### Searching among crystals that contain scandium for a target Debye temperature

The aim is to find which of 8 crystals that contain scandium has a Debye temperature of 523 K within 10 K. Calculations with PET-OMat-S in UPET 0.3.1 treat the candidates one after the other.

Earlier calculations give the following values of mean nearest-neighbour distance for the candidates.

```
candidate    structure  mean nearest-neighbour distance (Å)
Sc3AlGa4As8         Pm                               2.5168
Sc3In2N5        I4/mmm                               2.2507
Y2Sc3In3N8          Pm                               2.3077
ScNbSi2           Amm2                               2.6618
Sc2HfN3          P-3m1                               2.2421
Sc2Al3Ni         P-3m1                               2.7304
ScNbGa2         P4/mmm                               2.8951
Sc4GaN5           R-3m                               2.2300
```

The choice of candidates follows a trend seen in earlier results for crystals that contain scandium. In these, a larger mean nearest-neighbour distance usually comes with a lower Debye temperature.

1. Sc2HfN3 comes first, with a calculated Debye temperature of 678 K.
2. The result lies above the target, which points to Sc3AlGa4As8 with its larger mean nearest-neighbour distance of 2.5168 Å. It yields 221 K.
3. From a straight line through the two most recent results, the target corresponds to a mean nearest-neighbour distance of about 2.3353 Å. The closest remaining crystal is Y2Sc3In3N8 (2.3077 Å), with a result of 578 K.

The results to date and the search rule narrow the mean nearest-neighbour distance of the wanted crystal to the range from 2.3077 Å to 2.5168 Å. No candidate that we have not yet tried falls within it, so the search stops after three runs. The closest value comes from Y2Sc3In3N8, at 578 K.